The question addressed here is which of 11 crystals that contain sulfur reaches a minimum direct gap of 5.4 eV, allowing a deviation of 0.1 eV. Candidates were calculated singly with PBE0@PBE in GPAW 26.7.0. Structural relaxation was carried out beforehand with PBE+D3(BJ), and the resulting structures were used without further change. Each candidate is listed below together with its known mean atomic mass.

| candidate | structure | mean atomic mass (u) |
|---|---|---|
| Sn2SeS3 | P-3m1 | 68.76 |
| Mo2SeS3 | Cm | 61.18 |
| Al2SeS | P-3m1 | 41.25 |
| NaHS | P2_1/m | 18.69 |
| Li2H2SO | Pm | 10.66 |
| GaS | P6_3/mmc | 50.89 |
| Mo2SeS3 | P2_1/m | 61.18 |
| Sn4Se3S5 | Cm | 72.67 |
| ZrHfS6 | Pm | 57.76 |
| Sn5Se2S8 | P-3m1 | 67.20 |
| BiSCl | Pnma | 92.16 |

Within crystals that contain sulfur, the mean atomic mass and the minimum direct gap have mostly moved in opposite directions in earlier results, those with a higher mean atomic mass having a smaller minimum direct gap. The next candidate is chosen accordingly.

Starting with Mo2SeS3 (Cm), the result is 2.6 eV. The next candidate is NaHS, selected for its lower mean atomic mass of 18.69 u, since the previous value was too low. Its result is 5.2 eV. Linear estimate from the last two results: a mean atomic mass of about 15.42 u. The closest remaining candidate is Li2H2SO, at 10.66 u. It gives 5.4 eV. The result falls within the tolerance, so this crystal is the one that was looked for, and the search ends after three runs.